We want the mean nearest-neighbour distance of W3MoO12 (Pmm2) at 1.831 Å, within 0.001 Å, and need the strain along [010] under uniaxial stress that gets us there. Method: PBE, program: VASP. The available settings are limited to -2.4, -1.2, 0, +1.2 and +2.4 %, and the answer must be sought among these.

Run 1 at +2.4 % gives 1.838 Å.

The value so far is too high. Since stretching a crystal usually moves its atoms apart, the next run uses 0 %, which gives 1.831 Å. Close enough to 1.831 Å, so we're done.